Screening crystals of space group Pnma for a wanted value of band gap

Here I look among 10 crystals of space group Pnma for one with a band gap of 3.997 eV within 0.200 eV, calculating each candidate in turn with rSCAN in VASP. All structures were first relaxed with PBE, and I used them as they were. The mean atomic mass of each candidate is already known and listed below.

| candidate | mean atomic mass (u) |
|---|---|
| BaSi2 | 64.5 |
| TiCoSi | 45.0 |
| Al2SiO5 | 20.3 |
| Ga2SiO5 | 30.9 |
| PtSi | 111.6 |
| SrSnO3 | 50.9 |
| HfPdSi | 104.3 |
| KSrVO4 | 34.5 |
| NiSi | 43.4 |
| In2SiO5 | 42.2 |

Earlier results for crystals of space group Pnma show that those with a higher mean atomic mass mostly have a smaller band gap. I use this to choose the next candidate. My first choice is SrSnO3, which gives 2.243 eV. To bring the value up I need a lower mean atomic mass, so I calculate Al2SiO5 (20.3 u) and find 5.641 eV. Linear estimate: a mean atomic mass of about 35.1 u. Among the remaining crystals KSrVO4 is closest, with 34.5 u, and I find 4.104 eV. With this I have found the crystal for the target of 3.997 eV after three runs.